**Steering the phonon-limited electron mobility at 300 K normal to the strained plane of ZnO (zinc blende) with the biaxial strain in the (001) plane**

This search looks for the biaxial strain in the (001) plane that gives ZnO (zinc blende) a phonon-limited electron mobility at 300 K normal to the strained plane of 318.8 cm²/(V s), within 0.9 cm²/(V s). Each run is a calculation with PBEsol in Quantum ESPRESSO. The mobility also draws on other calculations: HSE06 bands from VASP, and GGA electron–phonon couplings from Quantum ESPRESSO. Runs were possible at a fixed set of values, namely -2, -1, 0, +1 and +2 %.

The search begins at −1 %, which gives 307.3 cm²/(V s).

That is too low. A single run does not show which way to go, so a second run follows at −2 %. It gives 301.4 cm²/(V s).

A straight line through the last two runs reaches the target at about +0.9 %. The nearest available setting is +1 %, which gives 315.9 cm²/(V s).

By a linear estimate, the target lies near +1.6 %. The next run uses the closest setting, +2 %. It returns 318.4 cm²/(V s).

The value at +2 % is 318.4 cm²/(V s), close enough to 318.8 cm²/(V s). The whole search needed four runs.

The table that follows sums up the runs, from first to last.

| strain (%) | phonon-limited electron mobility at 300 K normal to the strained plane (cm²/(V s)) |
|---|---|
| −1 | 307.3 |
| −2 | 301.4 |
| 1 | 315.9 |
| 2 | 318.4 |